Which pressure gives SrF2 (fluorite) a bulk modulus of 75.67 GPa, within 3.00 GPa? Runs with PET-OMAD-S in UPET settle this. Only 0, 3, 6 and 12 GPa may be used as settings for the runs.

Run 1 at 3 GPa: 82.58 GPa.

Since the result exceeds the target and one run gives no direction, we next try 0 GPa and obtain 74.01 GPa. That lies within the tolerance, and the search is complete after two runs.